I want to find which of 14 point defects in crystals that contain sulfur has a change in volume per atom of −0.4 %, within 0.1 %. I calculate the change in volume per atom one candidate at a time with CHGNet 0.3.0+D3(BJ) in the chgnet package. I list the distance to the site's neighbours of each candidate here, as known from earlier calculations.

| candidate | crystal structure | defect | mean distance to neighbours (Å) |
|---|---|---|---|
| Mo2SeS3 | P3m1 | 8.33% P | 2.4277 |
| W3MoSeS7 | P3m1 | 14.3% Sb | 2.7923 |
| Sn2SeS3 | Cm | 16.7% Cl | 2.7767 |
| AlS | P6_3mc | Br-doped, cell of 48 atoms | 2.4994 |
| WMo3Se3S5 | Pm | Fe-doped, cell of 24 atoms | 2.3871 |
| ZrHfSe2S2 | P3m1 | N-doped, cell of 24 atoms | 2.0631 |
| AlCuSeS | Cm | 11.1% Cl, −2.25% biaxial strain in the (11-20) plane | 2.4099 |
| SnS2 | CdI2 type | 25% P, −1.6% biaxial strain in the (0001) plane | 2.5849 |
| TiSnS4 | P-3m1 | 6.25% Cl | 2.7509 |
| Hg6TeSe3S2 | P3m1 | Br-doped, cell of 48 atoms | 2.8807 |
| Mo2Se3S | P3m1 | As-doped, cell of 24 atoms | 2.5145 |
| Zn2SeS | P-4m2 | Cl-doped, +2% biaxial strain in the (001) plane, cell of 32 atoms | 2.5210 |
| CuCSN | R3m | B-doped, cell of 52 atoms | 1.2653 |
| Sn3Se4S2 | P-3m1 | P-doped, cell of 36 atoms | 2.5930 |

The choice is guided by earlier results for point defects in crystals that contain sulfur, where a larger distance to the site's neighbours has mostly come with a larger change in volume per atom.

For TiSnS4 with 6.25% Cl, the first candidate, I get 1.1 %.

To bring the value down I go to a smaller distance to the site's neighbours: Fe-doped WMo3Se3S5 at 2.3871 Å gives −0.7 %.

The last two results define a straight line that reaches the target at a distance to the site's neighbours of about 2.4477 Å. Of the candidates not yet calculated, Mo2SeS3 with 8.33% P (2.4277 Å) is closest, and its result is −0.5 %.

The result is close enough to −0.4 %, which makes this the crystal I was after.